Runs with PBE in VASP 6.6.1 are used to find the biaxial strain in the (0001) plane at which CsMgCl3 (P6_3/mmc) reaches a band gap of 5.14 eV. A deviation of up to 0.01 eV is accepted. The runs are limited to -0.5, 0, +0.5 and +1 %.

First run: at +1 %, the value is 5.06 eV.
The first run sat at the edge of the available settings. Its value came out too low. All remaining candidates lie on one side, and +0.5 % is next. It yields 5.08 eV.
That step helped, but not enough. We go on to 0 %. There the value is 5.11 eV.
The last two runs, joined by a straight line, hit the target near −0.50 %. The closest available setting is −0.5 %, which gives 5.14 eV.
This is within the tolerance of the target, 5.14 eV. The search ends here, after four runs.